At which biaxial strain in the (0001) plane does the mean nearest-neighbour distance of SrHgO2 (R-3m) reach 2.0916 Å, within 0.0005 Å? Calculations with PBEsol in Quantum ESPRESSO answer this. At settings other than -1.5, -0.75, 0, +0.75 and +1.5 %, no runs can be done.

Starting at 0 % yields 2.0962 Å. It is known that stretching a crystal usually moves its atoms apart. With the current value too high, that points to -1.5 %, and the run there gives 2.0916 Å. The target of 2.0916 Å is met within the tolerance, and the search is complete after two runs.